Below, the thickness of a film with (11-20) faces is varied for MgZnSeS (P3m1) until its minimum direct gap lies within 0.030 eV of 2.777 eV. The calculations were done in GPAW with RPBE+D3. Before these calculations, all structures had been relaxed with PBE. Calculations are available only at the following settings: 4, 6.1, 8.1 and 10.1 Å.

We start at 8.1 Å, which gives 2.707 eV. The result is below the target. A single run does not tell us the direction, so a second one follows at 10.1 Å, giving 2.568 eV. This step took us away from the target, so we go to the other side, to 4 Å. The result is 3.185 eV. The target is now bracketed by 4 Å and 8.1 Å. We continue at 6.1 Å, between these two, which gives 2.775 eV. The result lies within the tolerance, and no further runs are needed.